**Finding the share of Sn replaced by C that gives Sn (diamond) the wanted mean nearest-neighbour distance**

The aim here is to find the share of Sn replaced by C at which Sn (diamond) has a mean nearest-neighbour distance of 2.82 Å, within 0.07 Å. The calculations use MACE-MPA-0 in MACE 0.3.16. Keep in mind that results exist only at 0, 12.5, 50, 87.5 and 100 %.

The first run, at 12.5 %, gives 2.48 Å. That is too low, and one run doesn't show which way to go, so a second run follows at 0 %. It gives 2.85 Å. This is close enough to the target of 2.82 Å, and the search ends after two runs. An interpolation between the runs puts the exact value of 2.82 Å at about 1.0 %.